### Finding a crystal with a set effective electron mass among crystals of four elements

The question was which of 11 crystals of four elements has an effective electron mass of 0.73 mₑ, within 0.02 mₑ. We calculated the effective electron mass for one candidate at a time with PBEsol in VASP 6.6.1. Each candidate's band gap had been calculated earlier. These values are given below.

| candidate | band gap (eV) |
|---|---|
| AlIn2As2P (P3m1) | 0.47 |
| TiWH2O6 (R3) | 1.86 |
| ScGa4In3N8 (P1) | 1.03 |
| LiSbSO (R3m) | 1.42 |
| Ba3ZrHf2O9 (P-3m1) | 3.35 |
| HfFe2MoSb2 (R3m) | 0.39 |
| Zn2BeSeS2 (I-4m2) | 2.32 |
| Mg3Zn2GeO6 (P1) | 1.44 |
| Al2In2SbAs3 (C2) | 0.46 |
| Ca2GaAgTe4 (I-42m) | 1.19 |
| Na2BiSbO4 (C2) | 0.98 |

Earlier results for crystals of four elements showed that those with a larger band gap mostly have a larger effective electron mass. This guided the choice of candidates.

We started with HfFe2MoSb2, which gave 0.41 mₑ. Since the result was too low, we chose TiWH2O6, with a larger band gap (1.86 eV). Its result was 0.73 mₑ. It was within the tolerance, so this crystal was the one sought and the search stopped.